A surface energy of 3.374 J/m², within 0.006 J/m², is targeted for TiTaCN (R3m) by varying the thickness of a film with (11-20) faces. All runs were made in UPET 0.3.1 with PET-OMAD-S. Only a fixed set of settings can be used for the runs, namely 4.6, 6.1, 7.7 and 9.2 Å.

A first calculation was made at 7.7 Å, giving 3.273 J/m². This is too low, and from one run the direction to go is not known, so a second run is made at 9.2 Å. It gives 3.252 J/m².

The change was in the wrong direction, so the next run was made on the other side, at 6.1 Å. This gives 3.307 J/m². Moving in the same direction, a run at 4.6 Å was made, since the last step did not go far enough. It yields 3.375 J/m². The result is close enough to the target of 3.374 J/m², and four runs were needed in total.

The table below lists every run mentioned above, in the sequence in which the runs were made.

```
thickness (Å),surface energy (J/m²)
7.7,3.273
9.2,3.252
6.1,3.307
4.6,3.375
```